### Finding a crystal with a chosen effective electron mass among crystals of space group Cm

I want to find, among 9 crystals of space group Cm, one with an effective electron mass of 0.110 mₑ, within 0.010 mₑ. I compute the candidates one after another with r2SCAN in VASP 6.6.1. Earlier calculations give the following minimum direct gap for the candidates.

| candidate | minimum direct gap (eV) |
|---|---|
| Cd5PbSe4S2 | 1.723 |
| AlIn7N8 | 0.473 |
| MgCd4Te4S | 1.345 |
| Ag2HgSiTe3Se | 0.448 |
| Ga4As3F3 | 1.321 |
| Zn5HgTe6 | 1.297 |
| Ga3AsP2 | 1.451 |
| MgVSbO6 | 2.137 |
| ZrSnPb2O6 | 3.059 |

Earlier results for crystals of space group Cm show that those with a larger minimum direct gap mostly have a larger effective electron mass. I use this to guide the choice of the next candidate.

My first calculation is for Ga3AsP2. It gives 0.175 mₑ. The value is above the target. I move to Ga4As3F3, whose minimum direct gap is smaller (1.321 eV), and obtain 0.105 mₑ. The result is close enough to 0.110 mₑ, so this crystal is my answer.